**Searching among crystals of space group C2 for a given band gap**

This section searches 13 crystals of space group C2 for a crystal with a band gap of 4.591 eV, to within 0.200 eV. Each candidate in turn is calculated in SIESTA 5.4.2 with PBE. Geometries were taken from an earlier relaxation with PBEsol.

Each candidate's mean atomic mass is known beforehand and appears in the table below.

```
candidate   mean atomic mass (u)
Ni2Pt2RhRu                 118.6
Si3Ge3N8                    29.6
SiO2                        20.0
ZrTiN2                      41.8
FePdSnPb3                  150.4
LaScSi2O7                   32.0
Si5Ge6Pb                    65.3
YScSi2O7                    27.5
HfTiN2                      63.6
CaZrTa2O8                   51.8
ScInSi2O7                   29.8
TiTaSi2Ge2                  71.7
HfTiSi2Ge2                  71.3
```

In the search that follows, one guide is the trend seen earlier for crystals of space group C2: where the mean atomic mass is higher, the band gap is mostly smaller.

For FePdSnPb3, the first candidate, the calculation gives 0.000 eV.

With the last value too low, TiTaSi2Ge2 is taken next, as its mean atomic mass (71.7 u) is lower. The calculation yields 0.000 eV.

Being too low, the value points to a lower mean atomic mass. Accordingly, SiO2 (20.0 u) is calculated next, giving 6.074 eV.

Drawing a straight line through the last two points, one expects the target at a mean atomic mass of roughly 32.6 u. The nearest remaining crystal is LaScSi2O7, with 32.0 u, which yields 4.684 eV.

This crystal is the one sought, and the search ends after four runs.